This section looks at the volume per atom of NiSi2 (I4/mcm). We look for the biaxial strain in the (001) plane where it equals 12.320 Å³, within 0.020 Å³. All runs use r2SCAN in the unnamed plane-wave code. The runs are limited to 0, +0.8, +1.6 and +2.4 %.

We start at 0 %. The result is 12.172 Å³. It is known that stretching a crystal usually gives it more volume. The current value is too low, so the next setting was +1.6 %. This run gave 12.459 Å³.

A straight line through the last two runs reaches the target at about +0.83 %. The nearest setting we can use is +0.8 %. It gives 12.313 Å³. This is within the tolerance of the target, so the search ends.

All the runs described above are listed here in order.

```
strain (%)	volume per atom (Å³)
0	12.172
1.6	12.459
0.8	12.313
```